Target: a volume per atom of 23.64 Å³ (tolerance 0.05 Å³) for AlGa3SbAs2P (Pm), to be reached by adjusting the biaxial strain in the (001) plane. Method GFN1-xTB, code tblite. The choice of setting is restricted to -1.5, -0.75, 0, +0.75 and +1.5 %.

The first run, at 0 %, gives 24.13 Å³.
Because stretching a crystal usually gives it more volume, a value that is too high calls for a move toward -0.75 %. That run gives 23.89 Å³.
A linear estimate from the last two runs puts the target near -1.53 %. The next run is at -1.5 %, the closest setting available, and gives 23.67 Å³.
This is within the tolerance, and the search ends after three runs.